The task is to find the share of Bi replaced by Sc at which the lattice parameter b of Bi2SeO2 (I4/mmm) reaches 5.2743 Å, to within 0.0200 Å. Calculations with PBEsol in the unnamed code are used to answer it. Only the settings 0, 25, 50, 75 and 100 % are available for calculation.

The initial run was made at 25 % and gave 5.3916 Å. Too high, and the direction is not yet known, so a second point was taken at 0 %, giving 5.4811 Å. The last two runs, joined by a straight line, point to about 58 %. The run at 50 %, the nearest available, gives 5.2827 Å. This is within tolerance of the target, so the search ends after three runs.